We now ask which of 12 crystals that contain tantalum has a formation energy of -1.01 eV/atom, within 0.10 eV/atom, calculating the formation energy for one candidate at a time with r2SCAN in the unnamed code.

Before starting, we list the mean nearest-neighbour distance of each candidate, which is known from earlier calculations.

```
candidate     structure  mean nearest-neighbour distance (Å)
Ta2V2CN3           Fmm2                                2.130
TiTaMo2            P4mm                                2.733
ZrTaWMoSi8           P2                                2.523
Ta3Rh        Cu3Au type                                2.889
Ba2TaBiO6         Fm-3m                                2.231
ZrTaC2             C2/m                                2.264
Ta3MoC2            P3m1                                2.164
ZrTaSi2            R-3m                                2.606
LuYTa2O8             C2                                1.956
Ta3NbC4          I4/mmm                                2.227
Ti2TaSi4Ge2        C222                                2.564
Sc2Ta2GaAs         F222                                2.716
```

Our choice is guided by earlier results for crystals that contain tantalum, in which a larger mean nearest-neighbour distance mostly went along with a higher formation energy. For the first candidate, TiTaMo2, the formation energy comes to -0.08 eV/atom. Since the result is too high, Ti2TaSi4Ge2 comes next. Its mean nearest-neighbour distance of 2.564 Å is smaller. The calculation gives -0.43 eV/atom. The straight line through the two most recent results reaches the target at a mean nearest-neighbour distance of about 2.284 Å. Choosing the nearest remaining crystal, ZrTaC2 with 2.264 Å, we find -0.93 eV/atom. With this result inside the tolerance, we have found the crystal we were looking for.